The question here is which of 11 crystals that contain selenium has a band gap of 0.5 eV, within 0.1 eV. The band gap is calculated one candidate at a time with LDA+SOC in GPAW 26.7.0. The crystal structures used here had been relaxed beforehand with PBE.

Each candidate's mean atomic mass, which is known beforehand, is given below.

| candidate | structure | mean atomic mass (u) |
|---|---|---|
| La2Se2S | P-6m2 | 93.6 |
| Cd2SeS | P3m1 | 84.0 |
| MgCdSe2 | P3m1 | 73.7 |
| MgSnSe2 | P4/mmm | 75.2 |
| Ta2Se | P4/nmm | 147.0 |
| Cd4SeS3 | P-43m | 78.1 |
| Mg2SeS | P3m1 | 39.9 |
| SnSe | rock salt | 98.8 |
| Ba2Hf2Te3Se3 | P-6m2 | 125.1 |
| MgSe | rock salt | 51.6 |
| Zn2SeS | P3m1 | 60.4 |

Since earlier results for crystals that contain selenium show that a higher mean atomic mass mostly goes with a smaller band gap, the mean atomic mass serves as a guide in this search.

For MgCdSe2, the first crystal calculated, the result is 0.9 eV. Since the value is too high, the next candidate is Cd2SeS, with a higher mean atomic mass of 84.0 u. Its result is 0.3 eV. A straight line through the last two results places the target at a mean atomic mass of about 80.6 u. The closest remaining candidate is Cd4SeS3 (78.1 u), which gives 0.5 eV. This is the crystal that was looked for, so the search ends here.